Searching among crystals of space group P3m1 that contain phosphorus for a set value of minimum optical phonon frequency

This search covers 11 crystals of space group P3m1 that contain phosphorus. The target is a minimum optical phonon frequency of 46 cm⁻¹, within 2 cm⁻¹. PBE calculations in CP2K are run for one candidate at a time.

For each candidate, the mean nearest-neighbour distance is already available from earlier calculations. These values are collected in the following table.

```
candidate  mean nearest-neighbour distance (Å)
BSbP2                                   2.1709
InBP2                                   2.1441
AlIn2AsP2                               2.5238
B3SbAsP                                 2.0612
Al2InAsP2                               2.4226
In2PN                                   2.3051
LuAlP2                                  2.4546
ScInPN                                  2.2900
GaIn2Sb2P                               2.6587
In2SbP                                  2.6692
InBSbP                                  2.2237
```

Earlier results indicate a rule for crystals of space group P3m1 that contain phosphorus. Those with a larger mean nearest-neighbour distance mostly show a lower minimum optical phonon frequency. The search relies on this rule.

The search begins with BSbP2, which gives a minimum optical phonon frequency of 70 cm⁻¹. Too high, so we move to a larger mean nearest-neighbour distance. The candidate is Al2InAsP2, at 2.4226 Å. The calculation yields 56 cm⁻¹. The target is estimated at a mean nearest-neighbour distance of about 2.6024 Å by a straight line through the last two points, and GaIn2Sb2P, with 2.6587 Å, is the closest remaining choice. It gives 40 cm⁻¹. From a linear estimate through the last two points, the target lies at a mean nearest-neighbour distance of about 2.5702 Å. AlIn2AsP2, at 2.5238 Å, comes closest and returns 46 cm⁻¹. This crystal fulfils the target of 46 cm⁻¹. The search is complete.